Our task is to find, among 16 crystals that contain boron, a crystal whose mean nearest-neighbour distance is 1.6555 Å, within 0.0400 Å. We use PBEsol in VASP 6.6.1 and calculate one candidate after another.

The table below lists the mean atomic mass of each candidate, which we already know.

| candidate | structure | mean atomic mass (u) |
|---|---|---|
| Li3BN2 | I4_1/amd | 9.9 |
| AlBPN | Pmm2 | 20.7 |
| In4B4Bi5As3 | Pmm2 | 110.8 |
| Al3BSb4 | Pmm2 | 72.3 |
| Fe3NiB4 | Pmn2_1 | 33.7 |
| ScAl3B4N8 | Pm | 17.6 |
| BaTiB2O6 | R-3 | 30.3 |
| B4BiAsP2 | Pmm2 | 48.6 |
| LaNi2B2C | I4/mmm | 48.3 |
| Li3CuB4C4 | P2/m | 14.6 |
| VCrB2 | C2/m | 31.1 |
| AlB2N3 | Imm2 | 15.1 |
| InBN2 | R3m | 38.4 |
| B3As2P | Imm2 | 35.5 |
| AlGaBN3 | P3m1 | 24.9 |
| GaIn2BTe6 | P-6m2 | 107.6 |

Here is a helpful pattern from earlier results: among crystals that contain boron, the mean atomic mass and the mean nearest-neighbour distance mostly rise together. So we let the mean atomic mass guide our choice. For In4B4Bi5As3, the first one we try, the mean nearest-neighbour distance is 2.3939 Å. That is too high, so next we try a crystal with a lower mean atomic mass: InBN2, whose mean atomic mass is 38.4 u. It gives 1.7009 Å. A straight line through the last two results puts the target at a mean atomic mass of about 33.7 u. Of the crystals left, Fe3NiB4 comes nearest, with 33.7 u, and it gives 1.9466 Å. Fe3NiB4 moved us away from the target, which the rule of thumb did not predict. This shows that the mean atomic mass is only part of the story. We continue the search. To bring the value down, we go to a crystal with a lower mean atomic mass: Li3BN2, at 9.9 u. This gives 1.6904 Å. This crystal meets the target of 1.6555 Å, so no more candidates need to be checked. In total the search took four runs.